The aim is to determine at which pressure the effective hole mass of GeSe2 (I-42d) reaches 0.426 mₑ, within 0.010 mₑ. This is addressed with calculations at the HSE06 level in the unnamed code. Calculations are available only at 0, 2, 4, 6 and 8 GPa.

A first calculation at 4 GPa yields 0.357 mₑ. The value is lower than the target. To establish which way to proceed, a second calculation is performed at 2 GPa, which yields 0.421 mₑ. The result meets the target of 0.426 mₑ within the tolerance, so the search stops after two runs.